The aim of this search is to find the biaxial strain in the (100) plane at which the strain normal to the plane of BaSrHf2O6 (P4/mmm) reaches 0.931 %, within 0.090 %. The question is answered with PBEsol calculations in VASP 6.6.1. For this question, the available settings are -2, -1, +1 and +2 %. Runs at any setting in between cannot be made.

The initial run is made at +2 % and gives -0.854 %. A crystal that is stretched in a plane usually gets thinner across it, as is known from physics. With the current value too low, this fixes the side on which the next setting lies, and +1 % was therefore run. Its result was -0.441 %. Drawing a straight line through the last two runs places the target near -2.3 %. The closest setting that can be used is -2 %, and there the result is 0.974 %. This is close enough to the target to end the search, which took three runs in total.

All runs described in this section appear in the following table, listed in the sequence in which they were made.

| strain (%) | normal strain (%) |
|---|---|
| 2 | -0.854 |
| 1 | -0.441 |
| -2 | 0.974 |